A target effective hole mass among crystals of four elements

Using PBEsol in VASP, I calculate the effective hole mass of one candidate at a time until one of 10 crystals of four elements reaches 0.14 mₑ, within 0.03 mₑ.

For each candidate, the band gap is known from earlier calculations and is given here.

\begin{tabular}{lr}
\hline
candidate & band gap (eV) \\
\hline
LaNbPb2O6 (Fm-3m) & 1.57 \\
ZrHfSe2O2 (Pmm2) & 0.65 \\
GaInHgTe4 (I-4) & 0.59 \\
ZnCd4Te3Se2 (Imm2) & 0.49 \\
Cs2SeI3Br3 (R3m) & 1.06 \\
MgZnSi2O6 (I222) & 3.93 \\
MgZnAl4S8 (F-43m) & 2.41 \\
ZrSnPb2Se6 (Cm) & 0.61 \\
ZnCdPbSe3 (P3m1) & 0.93 \\
LiIn2AgTe4 (I-4) & 0.81 \\
\hline
\end{tabular}

Within crystals of four elements, the earlier data show that a larger band gap usually means a larger effective hole mass. This guides which crystal I look at next.

For MgZnAl4S8, the first crystal I calculate, the result is 0.69 mₑ. The result lies above the target. Next I take LaNbPb2O6, with a smaller band gap of 1.57 eV, and obtain 0.55 mₑ. That is too high, so I turn to a crystal with a smaller band gap: ZnCdPbSe3, whose band gap is 0.93 eV. It gives 0.59 mₑ. Contrary to the rule of thumb, ZnCdPbSe3 takes the value further from the target. Evidently the band gap does not decide everything, and I continue. Since the value is too high, I choose a crystal with a smaller band gap, namely ZnCd4Te3Se2 at 0.49 eV. Its result is 0.14 mₑ. So this is the crystal the search was after, and I stop here.